This part of the work searches over share of Hg replaced by Mg for HgTe (zinc blende) until its lattice parameter a matches 6.472 Å to within 0.004 Å, using SG4 calculations in VASP. Only 0, 25, 50, 75 and 100 % are open to us as settings for the runs.

Starting from 25 %, we get 6.494 Å. That is too high, and one run doesn't tell us which way to go, so we tried 0 % next. It gives 6.515 Å. Following a straight line through the last two runs, the target should be near 51 %. At 50 %, the nearest setting available, we get 6.471 Å. That result falls inside the tolerance, which completes the search.

The table below lists every run described above, in the order in which it was done.

```
share replaced (%),a (Å)
25,6.494
0,6.515
50,6.471
```